Among 11 sheets that contain tin, one with an electron affinity of 4.6 eV is wanted. Results within 0.1 eV count as a match. The electron affinity comes from LAK calculations in VASP, done for one candidate after another. These calculations start from structures that had already been relaxed with PBEsol. We begin with known values. The following table gives the band gap of each candidate from earlier calculations.

| candidate | band gap (eV) |
|---|---|
| ZrTiSn2Se8 | 0.8 |
| Zr2Sn2Se5S3 | 0.4 |
| HfSnN2Cl2 | 2.2 |
| ZrSnN2Cl2 | 2.0 |
| Hf3SnS8 | 0.9 |
| GeSnS4 | 1.6 |
| ZrTiSn2S8 | 1.4 |
| ZrSnS4 | 0.9 |
| SnPHO3 | 4.4 |
| SnS2 | 2.3 |
| Sn2SeS | 1.4 |

Among sheets that contain tin, a larger band gap mostly goes with a smaller electron affinity. This is known from earlier results. It helps us choose the next candidate.

First, Hf3SnS8 is calculated. The result is 6.1 eV.

The value lies above the target. A crystal with a larger band gap is therefore next. This is ZrSnN2Cl2, at 2.0 eV. The result is 5.4 eV.

The last result is above the target. So I looked for a larger band gap. SnS2 has a band gap of 2.3 eV and gives 5.0 eV.

This is too high. The next choice is SnPHO3, which has a larger band gap of 4.4 eV. Its result is 1.8 eV.

After four runs, no matching crystal was found. The search rule and the earlier results set the expected band gap between 2.3 eV and 4.4 eV. However, no untried candidate has a band gap in this interval. The nearest result belongs to SnS2, with a value of 5.0 eV.